# Target mean nearest-neighbour distance of MgCdSn2O6 (Pmn2_1) reached through the biaxial strain in the (001) plane

Calculations with PBEsol in VASP are used to find the biaxial strain in the (001) plane at which MgCdSn2O6 (Pmn2_1) has a mean nearest-neighbour distance of 2.078 Å, to within 0.001 Å. Calculations are available for -1.5, -0.75, 0, +0.75 and +1.5 % only.

A first run at 0 % gives 2.085 Å. The result is too high, and stretching a crystal usually moves its atoms apart. The next setting is therefore −1.5 %, for which 2.071 Å is obtained.

A straight line through the last two runs reaches the target at about −0.75 %. The nearest available setting, −0.75 %, gives 2.078 Å. With this, the tolerance is satisfied. In total, three runs were made.

The runs are summarised in the following table, in the order in which they were carried out.

```
strain (%),mean nearest-neighbour distance (Å)
0,2.085
-1.5,2.071
-0.75,2.078
```